### Target static permittivity among crystals of space group R32

Which of 11 crystals of space group R32 has a static permittivity of 10.98, within 0.70? Static permittivity is calculated for one candidate at a time with PBEsol in VASP. Table: band gap per candidate, from earlier calculations.

| candidate | band gap (eV) |
|---|---|
| SiO2 | 5.63 |
| MgHfO3 | 4.70 |
| BaAl2B2O7 | 4.72 |
| AlGaO3 | 4.01 |
| ZrCdO3 | 2.43 |
| YInO3 | 2.60 |
| ScInO3 | 2.84 |
| LuYO3 | 4.20 |
| ZnSiO3 | 3.18 |
| Sc5AlN6 | 0.55 |
| RbBe2BO3F2 | 6.07 |

In earlier results for crystals of space group R32, band gap and static permittivity mostly move in opposite directions: a larger band gap means a lower static permittivity. This informs which candidate is tried.

1. The search starts with LuYO3, which gives 15.38.
2. Too high. Next candidate with a larger band gap: MgHfO3 (4.70 eV), result 15.03.
3. Since the value is above the target, BaAl2B2O7 is chosen for its larger band gap (4.72 eV). Result: 6.01.

The search ended without a match. Based on the results so far and the rule that guided the search, the wanted crystal should have a band gap between 4.70 eV and 4.72 eV. None of the untried candidates lies in that range. The closest result was that of MgHfO3, at 15.03.